Search for a target maximum zone-centre phonon frequency without LO shift among crystals of space group Pmm2

Among 10 crystals of space group Pmm2, we searched for one with a maximum zone-centre phonon frequency without LO shift of 613.7 cm⁻¹ to within 10.0 cm⁻¹. Each candidate was calculated in turn with PET-OMat-S as implemented in UPET. The following table lists the mean atomic mass, which is known for every candidate.

| candidate | mean atomic mass (u) |
|---|---|
| Co3Ni2Pd3 | 77 |
| CoNi2Cu6Pt3 | 95 |
| Al4As3P | 45 |
| AlWN2 | 60 |
| ScZr2V | 70 |
| Ni6PdPt | 82 |
| NiMoSiGe | 64 |
| Nb3AlNiMo3 | 82 |
| ZrHf3Si2Ge2 | 104 |
| TaNb3N4 | 64 |

Earlier results for crystals of space group Pmm2 show that those with a higher mean atomic mass mostly have a lower maximum zone-centre phonon frequency without LO shift. This trend guides the choice of candidates.

The first candidate was CoNi2Cu6Pt3, with a maximum zone-centre phonon frequency without LO shift of 255.2 cm⁻¹.

The last result fell short of the target. We therefore moved to a lower mean atomic mass and calculated AlWN2 (60 u), obtaining 608.1 cm⁻¹.

It is therefore the crystal that was looked for. The search required two runs.